For 10 films with (10-10) faces I look for a surface energy of 1.4 J/m², allowing 0.1 J/m². The surface energy is calculated in the chgnet package with CHGNet 0.3.0, one candidate after another. I list the mean nearest-neighbour distance of each candidate as found in earlier calculations.

| candidate | crystal structure | film | mean nearest-neighbour distance (Å) |
|---|---|---|---|
| NiPdSi(10-10) | P-62m | 5.3 Å | 2.3196 |
| ZnS(10-10) | P6_3mc | 4.4 Å | 2.2188 |
| TiPdGe(10-10) | P-62m | 18.9 Å | 2.5748 |
| NiTe(10-10) | NiAs type | 3.4 Å | 2.6035 |
| Fe2Si(10-10) | P-3m1 | 6.8 Å | 2.3323 |
| TiCoSi(10-10) | P-62m | 15.5 Å | 2.3999 |
| CrSe(10-10) | NiAs type | 13.1 Å | 2.6280 |
| VP(10-10) | NiAs type | 10.9 Å | 2.3565 |
| AlN(10-10) | P6_3/mmc | 11.5 Å | 1.8865 |
| MgCd5SeS5(10-10) | P31m | 12.4 Å | 2.5192 |

The choice is guided by a trend seen earlier for films with (10-10) faces. Where the mean nearest-neighbour distance is larger, the surface energy is mostly lower.

A first calculation, for MgCd5SeS5(10-10), gives a surface energy of 0.2 J/m².

To bring the value up I take AlN(10-10), whose mean nearest-neighbour distance of 1.8865 Å is smaller. It yields 1.4 J/m².

The search is complete after two runs, since this is the crystal sought.